Finding the biaxial strain in the (100) plane at which SiSe2 (Ibam) reaches a set minimum direct gap

Target: a minimum direct gap of 2.17 eV for SiSe2 (Ibam), with a tolerance of 0.01 eV. The setting to vary is the biaxial strain in the (100) plane, and the calculations use r2SCAN+D3(BJ) in GPAW 26.7.0. We can only run the calculations at -1.5, 0, +1.5 and +3 %.

Run one is at +1.5 %. It gives 2.33 eV. That is too high. One run does not show which way to go, so a second run follows at +3 %. It gives 2.40 eV. Following a straight line through the two latest results, the target should lie near −1.9 %. The run at −1.5 %, the nearest setting, gives 2.16 eV. This meets the target of 2.17 eV within the tolerance. The search is complete.